We look for the strain along [110] under uniaxial stress that brings the mean nearest-neighbour distance of Ba2ScNbO6 (P4/mmm) to 2.184 Å. A deviation of 0.001 Å is allowed. The method is r2SCAN, in VASP. Runs are possible only at 0, +1, +2 and +3 %.

First run: 0 %. Result: 2.173 Å.
At this point the value is too low. The next setting follows from a known fact: stretching a crystal usually moves its atoms apart. So we take +2 %. This gives 2.180 Å.
Draw a straight line through the last two results. It meets the target near +3.1 %. So the next run is at +3 %, which gives 2.184 Å.
This is within the tolerance. The search ends.